# Finding a crystal with a given mean nearest-neighbour distance among crystals of space group I-42d

We are looking for a mean nearest-neighbour distance of 2.271 Å, within 0.020 Å, among 13 crystals of space group I-42d. The mean nearest-neighbour distance is calculated for one crystal at a time, with SCAN+rVV10 in VASP. The table below gives the mean atomic mass of each candidate, which is known beforehand.

| candidate | mean atomic mass (u) |
|---|---|
| Al2CO | 20.49 |
| BeSnP2 | 47.42 |
| BeSnAs2 | 69.39 |
| Mg2TeSe | 63.80 |
| CdSnAs2 | 95.24 |
| Cd2TeSe | 107.85 |
| CdSiP2 | 50.61 |
| BeSnSb2 | 92.81 |
| GeSe2 | 76.86 |
| SiPbP2 | 74.31 |
| CdPbAs2 | 117.36 |
| GaCuS2 | 49.35 |
| SiS2 | 30.74 |

Among crystals of space group I-42d, a higher mean atomic mass has mostly gone with a larger mean nearest-neighbour distance in earlier results, which tells us where to look.

Our first calculation is for CdSnAs2, and it gives a mean nearest-neighbour distance of 2.626 Å.

Since the result exceeds the target, the next candidate has a lower mean atomic mass. This is GaCuS2 (49.35 u), which gives 2.280 Å.

This crystal fits the target, and the search is done.